Using VASP 6.6.1 with PBE, a series of runs is made to locate the share of Ni replaced by Co at which the formation energy of Ni2O3 (R-3c) matches -0.94 eV/atom to within 0.01 eV/atom. It should be borne in mind that the workflow permits runs at 0, 25, 50, 75 and 100 % alone.

A first calculation at 0 % returns -0.79 eV/atom. The first run was made at one end of the range of settings, and its value came out too high. Only settings on one side of it therefore remain, so 25 % was run next, giving -0.87 eV/atom. The last two points, joined by a straight line, meet the target at around 47 %. Taking the nearest available setting, 50 %, the result is -0.94 eV/atom. The target is reached to within tolerance, and the search ends.